DD-r2SCANH calculations in VASP 6.6.1 locate the strain along [0001] under uniaxial stress that gives Si3N4 (P6_3/m) a minimum direct gap of 7.148 eV, within 0.030 eV. A prior r2SCAN relaxation fixes the structures used here. We can run calculations only at -2, -1, 0, +1 and +2 %.

The search begins at -1 %, which gives 7.370 eV. The value exceeds the target. A single run gives no direction, so we try +1 % next and get 7.058 eV. The straight line through the two latest runs hits the target at about +0.4 %. We take 0 %, the nearest setting, and obtain 7.218 eV. The search ends without a match. Settings 0 % and +1 % are neighbours and bracket the target of 7.148 eV, yet both results fall outside the tolerance. Setting 0 % comes closest with 7.218 eV. Linear interpolation between the two places the target at about +0.4 %.